## Which value of the pressure gives Al3Cu4Ru3 (Pm) the required mean nearest-neighbour distance

The task: find the pressure at which Al3Cu4Ru3 (Pm) has a mean nearest-neighbour distance of 2.474 Å, give or take 0.002 Å. Each trial is an r2SCAN calculation run in VASP. For this exercise, a calculation can be done at 0, 2.5, 5 and 10 GPa, but not in between or beyond these values.

Run one is at 0 GPa and yields 2.493 Å.

The value so far is too high. Since pressure usually brings the atoms closer together, the next setting should be 5 GPa. It gives 2.468 Å.

The results at 0 GPa and 5 GPa lie on either side of the target. A run at 2.5 GPa, between them, gives 2.479 Å.

The search ends without a match. The target of 2.474 Å falls between 2.5 GPa and 5 GPa, two neighbouring settings, and neither is close enough. The better of them is 2.5 GPa, at 2.479 Å. A straight line between their results crosses the target at about 3.6 GPa.